The thickness of a film with (0001) faces at which the density of states near the Fermi level of Ru (hcp) reaches 1.376 states/eV per atom, within 0.020 states/eV per atom, is determined from WC calculations performed with FLEUR MaX-R8.1. The crystal structures were not relaxed in these calculations but taken from a prior relaxation with PBE. Only the settings 4.3, 8.6, 12.9 and 17.2 Å were accessible to the calculations.

An initial run at 8.6 Å yields 1.258 states/eV per atom. A value below the target is obtained, so a second point is required to establish the trend. At 12.9 Å, 1.028 states/eV per atom results. As the value moved away from the target, the search is turned around, and the next run at 4.3 Å yields 1.381 states/eV per atom. With this value, the target of 1.376 states/eV per atom is reached within the tolerance after three runs, and the search was stopped.